### Control of the density of LiCl (rock salt) by the pressure

We ask at which pressure the density of LiCl (rock salt) reaches 2.413 g/cm³ within 0.020 g/cm³, and answer this with r2SCAN calculations in VASP. We compute this quantity only at 0, 3, 6 and 12 GPa.

We start at 0 GPa and obtain 2.134 g/cm³. Because pressure raises the density and the present value is too low, we choose 3 GPa as the next setting. It gives 2.289 g/cm³. A straight line through the last two runs reaches the target at about 5.4 GPa. The nearest available setting, 6 GPa, gives 2.418 g/cm³. This run satisfies the tolerance and completes the search.